### Selection of a crystal from crystals that contain chlorine for a set band gap

The aim was to find which of 8 crystals that contain chlorine had a band gap of 6.8 eV, within 0.2 eV. The band gap was calculated with PBE0 in the unnamed plane-wave code for one candidate at a time. Structural relaxation had been carried out separately, with PBE, prior to these calculations.

The table below gives the known mean atomic mass of each candidate.

```
candidate            mean atomic mass (u)
In2Tl2IBr2Cl (P4mm)                   120
K2In2IBr2Cl (P4mm)                     79
LiCl (rock salt)                       21
KCl (rock salt)                        37
In2Ag2IBr2Cl (P4mm)                    96
InTlBrCl (P4mm)                       109
RbCl (rock salt)                       60
NaCl (rock salt)                       29
```

In earlier results for crystals that contain chlorine, crystals whose mean atomic mass was higher mostly had a smaller band gap. Candidates were chosen with this in mind.

The first candidate was In2Ag2IBr2Cl, whose band gap came out as 2.8 eV. Being too low, the result led to the choice of NaCl, a crystal with a lower mean atomic mass of 29 u, which yielded 7.1 eV. A straight line through the last two results put the target at a mean atomic mass of about 34 u. Of the candidates left, KCl came nearest, at 37 u, and it gave 7.1 eV. The value lay above the target, so the search moved to a higher mean atomic mass. For RbCl, with 60 u, the calculation gave 6.9 eV. With this result the search was complete, as the crystal met the target.